# Finding the share of Zn replaced by Hg that gives Zn2TeS (P3m1) a chosen lattice parameter a

The question is at which share of Zn replaced by Hg the lattice parameter a of Zn2TeS (P3m1) reaches 4.295 Å, within 0.020 Å. We answer it with PBEsol calculations in GPAW 26.7.0. No settings other than 0, 25, 50, 75 and 100 % can be used for a run.

At 50 %, the first calculation gives 4.220 Å. That is too low. With one run we cannot tell which way to go, so a second run is made at 100 %. It gives 4.381 Å.

From a linear estimate through the two most recent runs, the target should lie at about 73 %. The next run is at 75 %, the nearest available setting, and gives 4.295 Å. The search ends at 75 %: the value 4.295 Å meets the target of 4.295 Å, after three runs.